Target: mean nearest-neighbour distance of Si11Sn (Cm) equal to 2.3146 Å within 0.0030 Å, varying pressure. Method MACE-MPA-0, code MACE. The setting can only take the values 0, 2, 4, 6 and 8 GPa.

A first run at 0 GPa yields 2.3666 Å.

Current result: too high. Pressure usually brings the atoms closer together, so the correction points one way, and 4 GPa is the next run. It gives 2.3286 Å.

A straight-line estimate through the last two runs gives about 5.5 GPa. Running the nearest setting, 6 GPa, yields 2.3126 Å.

This meets the target within the tolerance. Total: three runs.